**A wanted mean nearest-neighbour distance among crystals that contain antimony**

Question: which of 9 crystals that contain antimony reaches a mean nearest-neighbour distance of 2.575 Å, within 0.030 Å? Candidates are taken one by one and calculated with r2SCAN in VASP. Below, the candidates are listed with their known mean atomic masses.

```
candidate,structure,mean atomic mass (u)
Al3BiSbAs,P3m1,81.1
Zn2SbBr,R-3m,83.1
Lu4Sb2AsP,P2/m,131.2
Ta3SbN4O4,Cm,65.4
Ni3Sb,Cu3Au type,74.5
AlGa2BSb4,Cm,83.0
W3Sb7,Im-3m,140.4
Ga6Sb5As,Cm,91.8
Sr2YSbO6,Fm-3m,48.2
```

To choose among the candidates, we use what earlier results show for crystals that contain antimony: a higher mean atomic mass mostly comes with a larger mean nearest-neighbour distance.

Candidate 1 is Lu4Sb2AsP. The calculation gives 2.872 Å.

Since the value lies above the target, we take Ga6Sb5As, whose mean atomic mass is lower at 91.8 u. Its result is 2.589 Å.

The result is within the tolerance. This is the crystal we were searching for.